I want to find which of 8 crystals that contain nitrogen has an elastic constant C44 of 111.9 GPa, within 5.0 GPa. I calculate the elastic constant C44 one candidate at a time with r2SCAN in the unnamed code. The formation energy of each candidate is known from earlier calculations:

| candidate | structure | formation energy (eV/atom) |
|---|---|---|
| In3AsN2 | I-4m2 | -0.018 |
| Ga2In5N7 | R3m | -0.180 |
| WMoN2 | P-6m2 | -0.305 |
| VMoN2 | P-6m2 | -0.905 |
| TaMoN2 | P-6m2 | -0.820 |
| Zn2GaPN4 | I-4 | -0.594 |
| Y3InN | Pm-3m | -1.200 |
| NbMoN2 | P-6m2 | -0.842 |

For crystals that contain nitrogen, earlier results suggest that the elastic constant C44 is mostly lower when the formation energy is higher. I pick the next candidate with this in mind.

1. Starting with VMoN2, I obtain an elastic constant C44 of 198.5 GPa.
2. That is too high, so I take a crystal with a higher formation energy: WMoN2, with -0.305 eV/atom. It gives 110.8 GPa.

This is the crystal I was looking for.